This section looks for a minimum direct gap of 4.738 eV among 10 crystals that contain carbon, with a tolerance of 0.300 eV. Calculations use HSEsol in VASP and are done one by one. Structures were taken from an earlier relaxation with PBEsol.

Known values of the mean atomic mass for all candidates:

\begin{tabular}{lr}
\hline
candidate & mean atomic mass (u) \\
\hline
Al2CO (R3m) & 20.5 \\
SrC2S2N2 (C2/c) & 29.1 \\
SiC (wurtzite) & 20.0 \\
SiC (zinc blende) & 20.0 \\
HfSi3C4 (P3m1) & 38.8 \\
Rb2PtC2 (P-3m1) & 78.0 \\
Cs2PtC2 (P-3m1) & 97.0 \\
CO2 (P3\_221) & 14.7 \\
Si3PbC4 (P3m1) & 42.4 \\
CO2 (P6\_222) & 14.7 \\
\hline
\end{tabular}

Among crystals that contain carbon, earlier results link a higher mean atomic mass to a smaller minimum direct gap in most cases. We use this to choose. The search begins with CO2 (P3_221). The calculated minimum direct gap is 8.555 eV. This is too high. A crystal with a higher mean atomic mass is next: Si3PbC4, with 42.4 u. It gives 2.104 eV. From a straight line through the last two points, the target lies near a mean atomic mass of 31.1 u. We take SrC2S2N2, at 29.1 u, and get 4.938 eV. This crystal matches the target. No further candidates are needed.